Which biaxial strain in the (001) plane gives MgTi11Si8 (P4/m) a density of 4.270 g/cm³, within 0.008 g/cm³? Runs with PET-MAD-S 1.6 in UPET settle this. We may carry out runs at -1.6, -0.8, 0, +0.8 and +1.6 % and at no intermediate or additional settings.

Starting at 0 %, the calculation gives 4.189 g/cm³. So far the result is too low, and stretching a crystal usually lowers its density. This points to -0.8 %, where we obtain 4.231 g/cm³.

A straight line through the two latest results meets the target near -1.54 %, so the next run is at -1.6 %: 4.274 g/cm³. The result agrees with the target of 4.270 g/cm³ within the tolerance, so no further runs are needed.